Adjusting the strain along [100] under uniaxial stress to set the volume per atom of MgZnO2 (Cm)

The question was at which strain along [100] under uniaxial stress the volume per atom of MgZnO2 (Cm) would reach 12.23 Å³, within 0.01 Å³. Calculations with PBE in VASP 6.6.1 were used to answer it. Only the settings -1.5, -0.75, 0, +0.75 and +1.5 % were open to calculation.

Starting at 0 %, the calculation gave 12.27 Å³. The value obtained so far was too high. Since stretching a crystal usually gives it more volume, the next run used −0.75 %, which gave 12.24 Å³. It fell within the tolerance, so the search stopped at this point.